Using PBE+U in VASP 6.6.1, we calculate the maximum atomic spin moment of 12 crystals of space group Amm2 one at a time until one reaches 6.7 μB, within 0.1 μB.

Previous calculations supply the volume per atom for all candidates, which the table shows.

```
candidate    volume per atom (Å³)
Ba6VMn3O14                   14.3
Ba3LaCr2O8                   14.8
LiV6O15F                     12.4
SrV2PbO6                     14.0
Cs3Cd2CoF9                   18.0
Rb4VCoO6                     17.7
SrCr2SnO6                    11.9
Na4FeCu3F12                  13.5
Ca3LaCr2O8                   12.6
Sr3LaCr2O8                   13.5
La3EuPt5As8                  22.1
Rb4MnCu3F12                  14.7
```

The choice follows a trend seen in earlier results for crystals of space group Amm2. Those with a larger volume per atom mostly have a larger maximum atomic spin moment.

1. We begin the search with Ba6VMn3O14 and obtain 3.7 μB.
2. Since the value lies below the target, we move to a larger volume per atom and take Cs3Cd2CoF9, at 18.0 Å³. It yields 2.8 μB.
3. Cs3Cd2CoF9 goes the wrong way. The rule of thumb fails here, and other factors besides the volume per atom matter. Since the value lies below the target, we move to a larger volume per atom and take La3EuPt5As8, at 22.1 Å³. It yields 6.7 μB.

So this is the crystal we want. The search takes three runs in total.